## Which of the crystals of space group I4/mmm has the mean nearest-neighbour distance I am after

Using PET-OMat-S in UPET, I compute the mean nearest-neighbour distance of one candidate after another among 14 crystals of space group I4/mmm until one is at 3.103 Å to within 0.030 Å. Known beforehand for all candidates: the mean atomic mass, as follows.

| candidate | mean atomic mass (u) |
|---|---|
| Cu5Br4F | 65.63 |
| Rb2SeBr6 | 81.04 |
| Zr4As4C | 75.18 |
| PrRu2Si2 | 79.84 |
| AlGa2Fe9 | 55.75 |
| Pt4BC | 133.86 |
| AlPb2 | 147.13 |
| Co3Cu | 60.09 |
| Sr2AgO4 | 49.59 |
| Pb3Te2S | 151.48 |
| Gd2TeO2 | 94.82 |
| Fe2NiPd5 | 87.81 |
| SrRh2Ge2 | 87.74 |
| Cd | 112.41 |

Among crystals of space group I4/mmm, a higher mean atomic mass has mostly gone with a larger mean nearest-neighbour distance in earlier results, so I let that guide the choice.

First run: Pt4BC, with a mean nearest-neighbour distance of 2.337 Å. The result is below the target, so I picked Pb3Te2S, with a higher mean atomic mass of 151.48 u. Result: 3.083 Å. Close enough to 3.103 Å. This is the one.